Target: an elastic constant C44 of 48.43 GPa ± 4.00 GPa, sought among 10 crystals of space group P-3m1. Each candidate is a separate MACE-MPA-0 calculation in MACE. The candidates and their mean nearest-neighbour distances, as obtained in earlier calculations, are as follows:

| candidate | mean nearest-neighbour distance (Å) |
|---|---|
| Hf4Ru2BN | 2.404 |
| Co2PdSi6 | 2.312 |
| Rb4AuRhC4 | 2.173 |
| Ti4In2NO | 2.322 |
| TaAlN2 | 2.090 |
| Li2ZrN2 | 2.139 |
| Ag3IBr2 | 2.964 |
| SnPb2Se3 | 3.072 |
| YScAl2O6 | 1.936 |
| Ti2Co3Si4 | 2.325 |

Earlier results for crystals of space group P-3m1 show that those with a larger mean nearest-neighbour distance mostly have a lower elastic constant C44, and this guided the choice of candidates. The first candidate is Ag3IBr2, with an elastic constant C44 of 8.59 GPa. To bring the value up, a candidate with a smaller mean nearest-neighbour distance is needed. Hf4Ru2BN, whose mean nearest-neighbour distance is 2.404 Å, gives 49.67 GPa. Target reached: Hf4Ru2BN gives 49.67 GPa, after two runs in total.